### Tuning the lattice parameter a of AlGa (Pm) by means of the share of Ga replaced by In

This workflow searches for the share of Ga replaced by In that brings the lattice parameter a of AlGa (Pm) to 5.384 Å (tolerance 0.020 Å). Each run is an r2SCAN calculation in the unnamed plane-wave code. Calculations can be carried out only at 0, 25, 75 and 100 %, so any answer is restricted to these settings.

The search begins with a run at 0 %. The result is 4.943 Å. With the first run at the limit of the range giving too low a value, the remaining settings all lie on one side of it. Of these, 25 % is taken next. The result is 5.040 Å. The change was in the right direction but too small, so we go further, to 75 %, which yields 5.210 Å. Since the value has moved towards the target but not reached it, 100 % is tried next, with a result of 5.382 Å. That is within the tolerance of the target value, and no further runs are needed.